## Finding the pressure that gives HgPbTe2 (R-3m) the wanted Fermi velocity

Using GPAW 26.7.0 with r2SCAN, I looked for the pressure at which the Fermi velocity of HgPbTe2 (R-3m) came to 6.48 ×10⁵ m/s, allowing a deviation of 0.04 ×10⁵ m/s. Runs were possible at 0, 1, 2 and 3 GPa and at no other settings.

I started at 0 GPa, which gave 5.98 ×10⁵ m/s. The result from the first run, made at an end setting, was too low. Because no setting existed past that end, the search could only continue in one direction, and 1 GPa gave 6.24 ×10⁵ m/s. The last two runs, joined by a straight line, pointed to about 1.9 GPa. The closest setting I could use was 2 GPa, and it gave 6.48 ×10⁵ m/s. The result was within the tolerance, which ended the search after three runs.